Adjusting the pressure to reach a target lattice parameter a in Co2NiPtSi4 (Pm)

A value of the pressure is looked for at which the lattice parameter a of Co2NiPtSi4 (Pm) lies within 0.0020 Å of 5.1607 Å. The calculations are done in VASP with PBEsol. Runs are restricted to a fixed set of settings, namely 0, 1.5, 3, 4.5 and 6 GPa.

The first run is made at 3 GPa, and a value of 5.1542 Å is obtained. So far the result is too low. It is known that pressure usually shortens the lattice parameters. Accordingly, 1.5 GPa is tried next, and 5.1620 Å is obtained. This is within the tolerance, so the search is complete.